The task is to find which of 11 crystals that contain tin has an effective hole mass of 3.71 mₑ, within 0.10 mₑ. The effective hole mass is computed with PBE in VASP, one candidate at a time. The table below lists the minimum direct gap of each candidate, taken from earlier calculations.

| candidate | minimum direct gap (eV) |
|---|---|
| Mg5SnO6 (C2/m) | 1.328 |
| Tl2SnPbICl5 (Pmmm) | 1.054 |
| SiGeSn2O8 (Immm) | 1.124 |
| SnC (wurtzite) | 0.797 |
| MgZnSiSnO6 (R3) | 2.701 |
| HfTi2Sn3O9 (P4mm) | 1.986 |
| HfGe2SnO8 (I-4m2) | 2.115 |
| SiSn (R3m) | 0.351 |
| ZrTiSn2O8 (I-4) | 2.414 |
| Pt2Sn2SeS7 (Cm) | 1.083 |
| MgZn5Sn2Te8 (P3m1) | 1.012 |

Among crystals that contain tin, a larger minimum direct gap has mostly gone with a larger effective hole mass in earlier results, and this guides which candidate to try next.

The calculation for Pt2Sn2SeS7, our first candidate, returns 0.75 mₑ.

Too low. We move to a crystal with a larger minimum direct gap, namely MgZnSiSnO6 (2.701 eV), which gives 3.76 mₑ.

This is close enough to the target, and the search among the candidates ends here after two runs.